**The share of I replaced by Br at which BiSbI6 (single layer) reaches a given mean nearest-neighbour distance**

This part of the data set asks at which share of I replaced by Br the mean nearest-neighbour distance of BiSbI6 (single layer) reaches 2.8842 Å, within 0.0090 Å. The answer comes from calculations with PBE in Quantum ESPRESSO. The settings covered by the runs are 0, 16.7, 66.7, 83.3 and 100 %. No other settings can be checked with this data.

At 66.7 %, the first calculation gives 2.9063 Å. That is too high, but one result alone does not tell which way to move. So the next run is at 16.7 %, which gives 2.9949 Å.

The last two runs define a straight line that meets the target at about 79 %. The nearest setting available is 83.3 %, where the calculation gives 2.8787 Å. The result is within the tolerance, so the search stops here.